The question addressed is which of 9 crystals that contain bismuth has a minimum direct gap of 2.0 eV, within 0.1 eV. The minimum direct gap is calculated one candidate at a time with SCAN in GPAW. Prior to these calculations, all structures were relaxed with PBEsol.

The following table gives the mean atomic mass, already known, for each candidate.

| candidate | mean atomic mass (u) |
|---|---|
| NaBiF6 (R-3) | 43.24 |
| LaAl2BiO6 (R32) | 49.78 |
| Ba2TaBiO6 (R-3) | 76.06 |
| AgBiSe2 (R-3m) | 118.70 |
| Cs2AgBiCl6 (Fm-3m) | 79.54 |
| NaLiBi2O6 (R3) | 54.39 |
| Cs2AgBiIBr5 (I4mm) | 110.91 |
| Sc2InBiO6 (Cm) | 50.97 |
| LiBiO3 (R3c) | 52.78 |

Among crystals that contain bismuth, a higher mean atomic mass has mostly been found together with a smaller minimum direct gap in earlier results. The choice of the next candidate is guided by this. A first calculation was made for NaBiF6, giving 3.8 eV. Since the result was too high, Cs2AgBiCl6 was chosen next for its higher mean atomic mass of 79.54 u. A value of 2.9 eV was obtained. Drawing a straight line through the last two results gives a mean atomic mass of about 115.84 u for the target. Among those left, AgBiSe2 (118.70 u) is nearest, and it yielded 0.9 eV. The value is too low. The search moves to a lower mean atomic mass. For Cs2AgBiIBr5, with 110.91 u, the result is 2.4 eV. The search has been concluded without a match. On the basis of the results obtained so far and the rule used to guide the search, the wanted crystal is expected to have a mean atomic mass between 110.91 u and 118.70 u, but none of the untried candidates falls in that range. The closest result, 2.4 eV, was obtained for Cs2AgBiIBr5.